Which of 12 crystals that contain sulfur has a mean nearest-neighbour distance of 1.77 Å, within 0.04 Å? We calculate the mean nearest-neighbour distance with PBE in VASP, one candidate at a time.

The table below lists the mean atomic mass of each candidate, which is already known.

| candidate | structure | mean atomic mass (u) |
|---|---|---|
| Sc2PbB2S7 | R32 | 45.26 |
| Ca2Ir2S5O | Amm2 | 64.09 |
| GeBi2Te2S2 | I-4m2 | 115.70 |
| WSiGeS6 | P2 | 52.99 |
| CuSbS2 | R-3m | 62.36 |
| TiPt2SnS8 | C2/m | 67.77 |
| ZrTaNbS6 | P3m1 | 61.94 |
| KSbS2 | C2/c | 56.24 |
| CdPbS2 | I4/mcm | 95.93 |
| KLiSO4 | P6_3 | 20.30 |
| MoTeSO9 | Amm2 | 33.30 |
| In4Te2SeS | Cm | 103.19 |

Earlier results show that, for crystals that contain sulfur, the mean nearest-neighbour distance is mostly larger where the mean atomic mass is higher. This is the rule we use to pick candidates.

Starting with CuSbS2, we find a mean nearest-neighbour distance of 2.63 Å.

We are too high, which points to a crystal with a lower mean atomic mass. With 20.30 u, KLiSO4 fits, and it gives 1.75 Å.

This crystal matches the target of 1.77 Å, so the search ends after two runs.